In this example, the biaxial strain in the (0001) plane is sought at which the density of ZnSiO3 (R32) reaches 4.96 g/cm³, within 0.01 g/cm³. The question is answered by calculations with MACE-MPA-0 in MACE. Runs are restricted to a fixed set of settings, namely -1, 0, +1 and +2 %.

A value of 5.12 g/cm³ is found in the first run, which is made at 0 %. The result obtained so far is too high. This can be corrected by using the fact that stretching a crystal usually lowers its density. On that basis +2 % is chosen, giving 4.96 g/cm³. The result is close enough to the target, 4.96 g/cm³, and no further runs are needed. In total, two runs were made.